# Selecting among crystals of space group P6_3/mmc by their maximum zone-centre phonon frequency without LO shift

The question addressed here is which of 11 crystals of space group P6_3/mmc reaches a maximum zone-centre phonon frequency without LO shift of 608.08 cm⁻¹, allowing a deviation of 20.00 cm⁻¹. Candidates were calculated singly with r2SCAN in the unnamed plane-wave code. The table below gives, for each candidate, the bulk modulus obtained in earlier calculations.

| candidate | bulk modulus (GPa) |
|---|---|
| InCuO2 | 140 |
| SrCuN | 95 |
| AlCuO2 | 188 |
| V4SiC3 | 254 |
| CuScO2 | 150 |
| Zr2HfC | 128 |
| TaC | 268 |
| GaCuO2 | 175 |
| ScN | 172 |
| LiAuGe | 74 |
| YN | 137 |

Within crystals of space group P6_3/mmc, the bulk modulus and the maximum zone-centre phonon frequency without LO shift have mostly risen together in earlier results, those with a higher bulk modulus having a higher maximum zone-centre phonon frequency without LO shift. The next candidate is chosen accordingly.

The value obtained for LiAuGe, the starting candidate, is 330.76 cm⁻¹.

The value lies below the target. AlCuO2, whose bulk modulus is higher at 188 GPa, is therefore calculated next and gives 862.44 cm⁻¹.

Linear estimate from the last two points: target at a bulk modulus of about 133 GPa. Closest remaining candidate: YN, at 137 GPa. Result: 438.52 cm⁻¹.

The last two results define a straight line. It reaches the target at a bulk modulus of about 157 GPa. Among those left, CuScO2 is closest, at 150 GPa, and gives 745.60 cm⁻¹.

To lower the result, a candidate with a lower bulk modulus is needed. InCuO2, at 140 GPa, gives 723.54 cm⁻¹.

The search ends here without a match. Going by the results so far and the rule that guided the search, the wanted crystal should have a bulk modulus between 137 GPa and 140 GPa, but none of the untried candidates falls in that range. The closest result was that of InCuO2, at 723.54 cm⁻¹.